For VGaS4 (Cmcm), the question is which biaxial strain in the (001) plane gives a strain normal to the plane of −0.3 % within 0.1 %. It is answered with PBEsol calculations, run in VASP. Only the settings -1.6, -0.8, +0.8 and +1.6 % are available for runs.

A first run is made at −1.6 %. It gives 0.8 %. Here the value is too high, and a crystal that is stretched in a plane usually gets thinner across it. This points to −0.8 % as the next setting, which yields 0.4 %.

A straight line through the last two runs reaches the target at about +0.60 %. The nearest available setting is +0.8 %, which gives −0.3 %. The result lies within the tolerance, and the search stops here.